This section concerns the pressure needed for the minimum direct gap of Cu2Se (Pn-3m) to reach 1.756 eV, within a tolerance of 0.010 eV. I ran PBE calculations in GPAW at successive settings. Calculations can be carried out only at the following settings: 0, 1.5, 3 and 4.5 GPa.

I began at 3 GPa and obtained 1.678 eV. The result is too low, but one point cannot show the direction of change, so I added a run at 4.5 GPa. This gave 1.754 eV. This lies within the tolerance around the target of 1.756 eV, so I ended the search after two runs.